## A search of crystals that contain oxygen for a target effective electron mass

Here we search 12 crystals that contain oxygen for one with an effective electron mass of 0.270 mₑ, accepting a deviation of 0.060 mₑ. The calculations, made one candidate at a time, use LDA+U in SIESTA 5.4.2. Before these calculations were made, the structures were relaxed with r2SCAN. The table below lists the minimum direct gap of each candidate, as known from earlier calculations.

\begin{tabular}{lrr}
\hline
candidate & structure & minimum direct gap (eV) \\
\hline
HfTiO4 & Pc & 3.2 \\
Sr3HfTiO7 & I4mm & 2.4 \\
NbVMoO8 & Cm & 1.5 \\
InCu7O4 & C2/m & 0.8 \\
MgZr2O5 & Cmcm & 4.3 \\
TiO2 & P6\_3/mmc & 3.6 \\
MnCO3 & R-3c & 3.8 \\
Sr2HfTiO6 & Amm2 & 3.2 \\
SnPbO3 & cubic perovskite & 2.0 \\
ZrSi2GeO8 & P-1 & 2.4 \\
TiO2 & I4\_1/amd & 2.7 \\
BaSnO3 & I4/m & 1.5 \\
\hline
\end{tabular}

Earlier results for crystals that contain oxygen show that those with a larger minimum direct gap mostly have a larger effective electron mass. We use this trend to guide our choice.

We begin with HfTiO4. Its effective electron mass comes out as 1.724 mₑ. Because this is too high, the next run is for NbVMoO8, a crystal with a smaller minimum direct gap (1.5 eV). It yields 1.039 mₑ. The result exceeds the target. Following the rule of thumb, we move to a smaller minimum direct gap and calculate InCu7O4, whose minimum direct gap is 0.8 eV. The result is 0.245 mₑ. Since the value lies within the tolerance, this is the crystal we set out to find. In total the search required three runs.